Our goal is an effective hole mass of 0.420 mₑ, within 0.020 mₑ, among 9 crystals of two elements. We compute the effective hole mass of one candidate after another with PBE in SIESTA 5.4.2. PBEsol supplies the relaxed structures on which these calculations rest.

We already know the band gap of each candidate from previous calculations. The values are as follows.

| candidate | band gap (eV) |
|---|---|
| CdSe2 (Pa-3) | 0.765 |
| Mg3As2 (Pn-3m) | 0.631 |
| HfS2 (Pca2_1) | 1.062 |
| Al2S3 (R-3c) | 2.459 |
| Si11Ge3 (Imm2) | 0.485 |
| Mg3P2 (Pn-3m) | 1.062 |
| Si9Ge (I-4) | 0.572 |
| NaSi (C2/c) | 1.150 |
| SiC (wurtzite) | 2.295 |

For crystals of two elements, earlier results link a larger band gap to a larger effective hole mass in most cases. We let this steer the search.

Our first choice, Si9Ge, yields 0.211 mₑ.

That is too low, so we turn to a crystal with a larger band gap: NaSi, with 1.150 eV. It gives 0.620 mₑ.

We fit a straight line to the last two results and read off a band gap of about 0.867 eV. Next is CdSe2, whose band gap of 0.765 eV is closest. It gives 0.411 mₑ.

CdSe2 gives 0.411 mₑ, which meets the target of 0.420 mₑ.